Target Fermi velocity for AlRu (CsCl type): search over strain along [001] under uniaxial stress

For AlRu (CsCl type), the strain along [001] under uniaxial stress giving a Fermi velocity of 5.911 ×10⁵ m/s within 0.010 ×10⁵ m/s is located by calculations with LDA in FLEUR. All structures were relaxed with PBEsol before these calculations. Calculations are available only at the following settings: -4.5, -3, -1.5 and 0 %.

A first calculation at −3 % gives 5.802 ×10⁵ m/s.
The result falls short of the target. To establish the direction, a second run is made at 0 %. It gives 5.704 ×10⁵ m/s.
The direction of the last step was wrong. Reversing it, the next run at −4.5 % gives 5.909 ×10⁵ m/s.
This meets the target within the tolerance. In total, three runs were needed.